The target was a longitudinal speed of sound of 4.3 km/s, within 0.1 km/s. The candidates were 8 crystals that contain cobalt. I calculated one at a time, with EAM in LAMMPS 22 Jul 2025. The mean atomic mass is already known for every candidate. Here it is:

<table>
<tr><th>candidate</th><th>structure</th><th>mean atomic mass (u)</th></tr>
<tr><td>FeCoNi2</td><td>Pmmm</td><td>58.0</td></tr>
<tr><td>CoCu</td><td>WC type</td><td>61.2</td></tr>
<tr><td>CoNi2Pd</td><td>Cmmm</td><td>70.7</td></tr>
<tr><td>Co6NiPd</td><td>Pmm2</td><td>64.8</td></tr>
<tr><td>FeCoNiPt</td><td>P4/mmm</td><td>92.1</td></tr>
<tr><td>CoNiCu</td><td>Imm2</td><td>60.4</td></tr>
<tr><td>FeCo3</td><td>Cu3Au type</td><td>58.2</td></tr>
<tr><td>CoNiPt</td><td>P4/nmm</td><td>104.2</td></tr>
</table>

Earlier results help here. For crystals that contain cobalt, those with a higher mean atomic mass mostly show a lower longitudinal speed of sound. So the mean atomic mass guides the search. The first run was for CoCu. It gave a longitudinal speed of sound of 5.0 km/s. The result was above the target. So I went to a higher mean atomic mass and chose FeCoNiPt (92.1 u). That gave 4.3 km/s. That matches 4.3 km/s within the tolerance. This is the one. It took two runs.